Which of 14 crystals that contain barium has a bulk modulus of 67.2 GPa, to within 4.0 GPa? To answer this, the bulk modulus is calculated candidate by candidate with MACE-MPA-0, using MACE 0.3.16. The starting point is the mean nearest-neighbour distance of the candidates, taken from earlier calculations and given in the following table.

| candidate | structure | mean nearest-neighbour distance (Å) |
|---|---|---|
| Ba6GaN5 | P6_3/mcm | 2.50 |
| BaMnBiP | I4/mmm | 2.87 |
| Ba2BiAsO6 | Fm-3m | 2.16 |
| BaCaMg2O4 | P4/mmm | 2.20 |
| Ba3EuO4 | Pm-3m | 2.75 |
| BaSrO4 | I422 | 1.93 |
| Ba2TaAsO6 | Fm-3m | 2.22 |
| BaCaHf2O6 | P4mm | 2.18 |
| BaSr5O6 | P-62m | 2.57 |
| Ba2NbCoO6 | P4/mmm | 2.17 |
| BaSrBi5Sb | P4/mmm | 3.57 |
| BaSrBi4O12 | P2/m | 2.21 |
| BaSrGa4 | Pmmm | 2.86 |
| Ba2Sc4ZrNbO12 | Pm | 2.16 |

In earlier results for crystals that contain barium, those with a larger mean nearest-neighbour distance have mostly shown a lower bulk modulus, and the selection of candidates relies on this.

The first candidate is Ba2Sc4ZrNbO12, for which the bulk modulus comes out as 144.8 GPa. To bring the value down toward the target, a crystal with a larger mean nearest-neighbour distance is chosen next: BaMnBiP, at 2.87 Å, which gives 32.1 GPa. By a straight line through the last two results, the target lies near a mean nearest-neighbour distance of 2.65 Å. BaSr5O6 comes closest among the rest (2.57 Å) and gives 72.9 GPa. This is too high, so the next candidate should have a larger mean nearest-neighbour distance. We choose Ba3EuO4, whose mean nearest-neighbour distance is 2.75 Å, and obtain 69.6 GPa. This crystal thus meets the target within the tolerance, which concludes the search after four runs.